Among 12 crystals that contain nickel, we seek one with a heat capacity at 300 K of 22.7 J/(K·mol of atoms) (within 0.1 J/(K·mol of atoms)). Candidates are calculated singly, with PET-OMAD-S in UPET, until one meets this.

The following table shows the mean nearest-neighbour distance of the candidates, as found in earlier calculations.

| candidate | mean nearest-neighbour distance (Å) |
|---|---|
| NiSi2 (fluorite) | 2.34 |
| Ni8WMo (P4/m) | 2.50 |
| CoNiSi4 (P4/mmm) | 2.30 |
| Al3NiPtRh (P4mm) | 2.54 |
| ZnNiAu2 (P4/mmm) | 2.70 |
| AlNi (Pmmn) | 2.46 |
| Sc4Ni3PdSb4 (P-43m) | 2.63 |
| Al4NiRh3 (Im-3m) | 2.55 |
| MgInNi2 (Heusler) | 2.64 |
| Hf4Ni4GeSn3 (P-43m) | 2.57 |
| Al3Ni2 (P-3m1) | 2.42 |
| Ni2B (I4/mcm) | 2.11 |

Earlier results for crystals that contain nickel show that those with a larger mean nearest-neighbour distance mostly have a higher heat capacity at 300 K. This guides the choice of the next candidate. The search begins with CoNiSi4, for which the calculation gives 21.2 J/(K·mol of atoms). Since the value falls short of the target, the next candidate should have a larger mean nearest-neighbour distance. This is Ni8WMo, at 2.50 Å, which yields 23.5 J/(K·mol of atoms). From the last two results, a straight line suggests a mean nearest-neighbour distance of about 2.43 Å. The remaining candidate closest to this is Al3Ni2 (2.42 Å), giving 22.3 J/(K·mol of atoms). Assuming a straight line through the last two results gives an estimated mean nearest-neighbour distance of 2.45 Å. Of the candidates still open, AlNi, with 2.46 Å, is closest. It gives 22.7 J/(K·mol of atoms). The result fits the target, so this is the crystal in question. In all, four runs were made.